Which of 11 crystals that contain silicon has a bulk modulus of 80 GPa, within 7 GPa? To find out, we calculate the bulk modulus for one candidate after another with r2SCAN in VASP 6.6.1. We start from the formation energy of each candidate, which earlier calculations provide, as shown in the following table.

| candidate | formation energy (eV/atom) |
|---|---|
| Co3NiSi4 (R3) | -0.487 |
| Sr6SiGeO2 (P4/mmm) | -1.541 |
| TiWSiC3 (P3m1) | 0.026 |
| TiSi3O8 (Cmmm) | -2.958 |
| AlSiCN (P3m1) | -0.987 |
| NbSiAs (P4/nmm) | -0.650 |
| Si5Pb (P3m1) | 0.232 |
| Si2SnPbO8 (Cmmm) | -1.996 |
| Si7Ge (Amm2) | 0.005 |
| SiGe (Pmm2) | 0.011 |
| NbSi (Cmmm) | -0.330 |

Among crystals that contain silicon, a higher formation energy has mostly gone together with a lower bulk modulus in earlier results. We use this to choose the next candidate.

1. The search begins with Si7Ge, at 94 GPa.
2. The target lies below this value. The next crystal should have a higher formation energy, and Si5Pb, at 0.232 eV/atom, is chosen. Its result is 75 GPa.

With this result the search is complete, as this crystal is the one we set out to find.